The runs below seek the biaxial strain in the (001) plane at which Sn (diamond) has a mean nearest-neighbour distance of 2.8334 Å, within 0.0010 Å. All of them were carried out with r2SCAN in VASP. Calculations in this data set can be run only at -1, -0.5, 0, +0.5 and +1 %, and no intermediate settings are available.

The initial run is made at 0 % and gives 2.8441 Å.

The value so far was too high, and since stretching a crystal usually moves its atoms apart, the search moved to -0.5 %, which gave 2.8390 Å.

From a straight line through the previous two points, the target should lie at about -1.05 %. The run at -1 %, the closest setting available, returns 2.8340 Å.

With this the search was complete, since the result is within the tolerance.

For reference, the following table gives each of these runs in the sequence in which they were performed.

```
strain (%)  mean nearest-neighbour distance (Å)
0                                        2.8441
-0.5                                     2.8390
-1                                       2.8340
```